How the biaxial strain in the (001) plane controls the minimum direct gap of Si3GeO8 (C2/m)

The task is to find the biaxial strain in the (001) plane at which Si3GeO8 (C2/m) has a minimum direct gap of 4.073 eV, to within 0.030 eV, using calculations with PBE in GPAW 26.7.0. All calculations start from structures that were relaxed with PBEsol in a previous step. The set of possible settings is fixed: runs can be made at -2.4, -1.6, -0.8 and 0 %, but not at any other value.

The first calculation, at 0 %, yields 3.900 eV.

Run one took an extreme setting and fell short. Settings on one side are all that is left. Trying -1.6 % gives 4.238 eV.

If we draw a straight line through the two most recent results, it meets the target near -0.82 %. We therefore run at -0.8 %, the closest setting we can use, and get 4.061 eV.

This lies within the tolerance of the target, so the search ends here.